## Finding the biaxial strain in the (100) plane that gives PtS (P4_2/mmc) the wanted in-plane stress

At which biaxial strain in the (100) plane does PtS (P4_2/mmc) have an in-plane stress of -10.1 GPa? We accept a deviation of 0.9 GPa. The calculations use rev-vdW-DF2 in CP2K 2026.2. Only the settings -3, -1.5, +1.5 and +3 % can be used for the runs.

The search starts at +1.5 %, with a result of 4.1 GPa. So far the result is too high. We use a known fact here: more stretching needs more tensile stress. This points to -1.5 %, which gives -4.7 GPa. A linear estimate from the last two runs gives about -3.3 %. The nearest setting available is -3 %. There we get -10.0 GPa. The result is within the tolerance. The search is done.